A target minimum direct gap among crystals of space group Immm

The aim is to find, among 10 crystals of space group Immm, one with a minimum direct gap of 0.8 eV, within a tolerance of 0.2 eV. The calculations use HSE06 in the unnamed plane-wave code and are done one candidate at a time. Before these calculations, all structures had been relaxed with r2SCAN. The following table lists the known mean atomic mass of each candidate.

| candidate | mean atomic mass (u) |
|---|---|
| SrCd2O3 | 60.07 |
| Zr4HfS10 | 57.60 |
| AlIn2N3 | 49.77 |
| Zr4HfO10 | 46.89 |
| SnPb2TeSe2 | 136.44 |
| SrMg2O3 | 30.70 |
| In2Se3 | 93.31 |
| Y2AlN3 | 41.14 |
| HfGe3O8 | 43.70 |
| Hf3SnO8 | 65.18 |

Earlier results for crystals of space group Immm show that those with a higher mean atomic mass mostly have a smaller minimum direct gap. This guides the choice of the next candidate.

The search begins with SnPb2TeSe2, and the result is 0.2 eV. Since the value falls short of the target, In2Se3 was taken next because of its lower mean atomic mass of 93.31 u. The result is 0.8 eV. This crystal is the one the search was for. It took two runs to find it.